Finding a change in volume per atom match among point defects in crystals that contain oxygen

Target: change in volume per atom of 1.37 %, tolerance 0.30 %, among 11 point defects in crystals that contain oxygen. Change in volume per atom is computed per candidate, using r2SCAN+D3(BJ)-ATM in the unnamed code.

Earlier calculations supply distance to the site's neighbours for all candidates, listed below.

| candidate | crystal structure | defect | mean distance to neighbours (Å) |
|---|---|---|---|
| Al4Bi2O9 | Pbam | Ge-doped, cell of 30 atoms | 1.937 |
| Nb2O5 | C2/c | Ge-doped, cell of 28 atoms | 1.899 |
| CdSnO3 | Pnma | Ga-doped, cell of 40 atoms | 2.007 |
| TiO2 | I4_1/amd | Bi-doped, cell of 30 atoms | 2.150 |
| CaWO4 | I4_1/a | Lu-doped, cell of 24 atoms | 2.322 |
| LiTaO3 | R3c | P-doped, cell of 40 atoms | 2.416 |
| Mg5ZnO6 | Amm2 | In-doped, cell of 48 atoms | 2.144 |
| K3NaSe2O8 | P-3m1 | Te-doped, cell of 42 atoms | 1.813 |
| Ta2O5 | Pmmn | 5% As | 2.406 |
| ScSbO4 | I-4 | Lu-doped, cell of 48 atoms | 2.063 |
| BaRuO3 | P6_3/mmc | Cl-doped, cell of 30 atoms | 2.387 |

Among point defects in crystals that contain oxygen, earlier results link a larger distance to the site's neighbours to a larger change in volume per atom in most cases. The search uses this to pick the next candidate.

First candidate: In-doped Mg5ZnO6. Change in volume per atom: 2.38 %. The result is above target, so Lu-doped ScSbO4, with a smaller distance to the site's neighbours of 2.063 Å, is next. It gives 1.46 %. Match found after two runs: this is the crystal that was sought.